This section seeks the biaxial strain in the (001) plane for which SiGe (zinc blende) attains a strain normal to the plane of 1.12 %, allowing a deviation of 0.10 %. The strain normal to the plane is calculated with PBEsol using Quantum ESPRESSO. Runs were possible at -1.5, -0.75, +0.75 and +1.5 % only, and the discussion below is confined to these settings.

A first run is made at -0.75 %, yielding 0.57 %. At -1.5 %, the calculation gives 1.13 %. This setting was selected because the preceding value was too low and because a crystal that is stretched in a plane usually gets thinner across it. As this value is within the tolerance of the target, the search is concluded, having required two runs in total. By interpolation between the results, the setting for exactly 1.12 % is estimated at about -1.487 %.